At which biaxial strain in the (0001) plane does the minimum direct gap of MoTe2 (P6_3/mmc) come to 0.94 eV, within 0.01 eV? The question is addressed by calculations with LDA, carried out in CP2K. Because the runs were restricted to 0, +1.5, +3 and +4.5 %, intermediate settings are not considered here.

A first calculation is made at +3 % and gives 0.84 eV. A second run at 0 % serves to find the direction, as the first value is too low. This run yields 1.05 eV. According to a linear estimate from the last two runs, the target lies at about +1.6 %. A run at the nearest available setting, +1.5 %, gives 0.94 eV. This lies within the tolerance, and the search ends.

In order of execution, the runs are summarized in the table below.

```
strain (%)	minimum direct gap (eV)
3	0.84
0	1.05
1.5	0.94
```